The task here is to find the biaxial strain in the (001) plane at which Pb2SeS (P4/mmm) has a minimum direct gap of 0.33 eV, allowing 0.01 eV either way. The calculations use TPSS in VASP. I can only run the calculation at the following settings: -1.5, -0.75, 0, +0.75 and +1.5 %.

A run at +0.75 % comes first, and it yields 0.38 eV. Since the result lies above the target and one run says nothing about the direction, I add a run at +1.5 %, which gives 0.44 eV. From the last two runs, a straight line suggests about +0.13 %. I take 0 %, the nearest available setting, which gives 0.33 eV. The result is close enough to the target, so I end the search after three runs.